# Setting the band gap of SnC (P6_3mc) through the biaxial strain in the (0001) plane

For SnC (P6_3mc), I look for the biaxial strain in the (0001) plane at which the band gap comes to 1.702 eV, within 0.030 eV, using HSE06 in VASP. The structures come from an earlier relaxation with PBEsol, not with the method used here. The available runs cover 0, +1.2, +2.4 and +3.6 %, with nothing in between.

At +1.2 %, the first run comes out at 1.645 eV. That falls short of the target, but one run alone does not show which way to go. At +3.6 % I get 1.259 eV. The last step goes the wrong way, so I try 0 %, on the other side. It gives 1.776 eV. Although 1.702 eV falls between the results for the neighbouring settings 0 % and +1.2 %, neither of them comes within the tolerance, so the search ends without a match. Of the two, +1.2 % comes closest with 1.645 eV, and interpolating linearly between them puts the target near +0.7 %.